Which of 14 crystals of space group I4/mmm that contain oxygen has a mean nearest-neighbour distance of 2.244 Å within 0.020 Å? The mean nearest-neighbour distance is calculated with PBEsol in VASP, one candidate at a time.

Known values of mean atomic mass for the candidates are given below.

| candidate | mean atomic mass (u) |
|---|---|
| TiSi2O6 | 22 |
| Li2Nb2PbO7 | 43 |
| Na2PbO2 | 57 |
| Gd2SO2 | 76 |
| La4Ni3O8 | 57 |
| InCd2SbO2 | 82 |
| FeO | 36 |
| HfTi2O6 | 41 |
| Cs2AuO4 | 75 |
| Na2BeO2 | 17 |
| Mg6ZnO7 | 23 |
| Ce2BiO2 | 104 |
| Li4I2O | 43 |
| Y2AuO4 | 63 |

Previous results for crystals of space group I4/mmm that contain oxygen link a higher mean atomic mass mostly to a larger mean nearest-neighbour distance, and the choice is based on this. Gd2SO2 comes first and gives 2.423 Å. Too high. The next candidate has a lower mean atomic mass: Na2PbO2, at 57 u, gives 2.248 Å. The search therefore ends here, with this crystal as the one sought.